Target: a transverse strain of 0.432 % (within 0.040 %) for Bi4AsIO4 (C2/m). The strain along [001] under uniaxial stress is varied and each setting is calculated with PBEsol in the unnamed plane-wave code. The answer is limited to the computed settings, which are -1.5, -0.75, +0.75 and +1.5 %.

Starting at -0.75 %, the run gives 0.207 %.

The value so far is too low. Since a crystal that is stretched in one direction usually shrinks across it, the next run uses -1.5 %, which gives 0.407 %.

This satisfies the tolerance. No more settings are tried.